Which of 8 crystals of space group Cm has a minimum optical phonon frequency of 47.1 cm⁻¹, within 2.0 cm⁻¹? We calculate the minimum optical phonon frequency one candidate at a time with SevenNet-l3i5+D3(BJ) in SevenNet.

Previous calculations provide the following values of bulk modulus for the candidates:

| candidate | bulk modulus (GPa) |
|---|---|
| AlGa2As3N6 | 94.19 |
| AlInS3 | 62.22 |
| ScInO3 | 138.98 |
| AlInSe3 | 51.32 |
| Y3AlGa2N6 | 132.89 |
| Mg3Cd3Se2S4 | 73.97 |
| AlInO3 | 113.18 |
| HfSn2Se5S | 31.54 |

Prior data on crystals of space group Cm link a higher bulk modulus with a higher minimum optical phonon frequency in most cases. This relation directs the search. The search begins with Y3AlGa2N6. Its calculated minimum optical phonon frequency is 85.3 cm⁻¹. The value is too high. Next comes Mg3Cd3Se2S4, with a lower bulk modulus of 73.97 GPa, giving 48.0 cm⁻¹. After two runs, this crystal is identified as the one sought.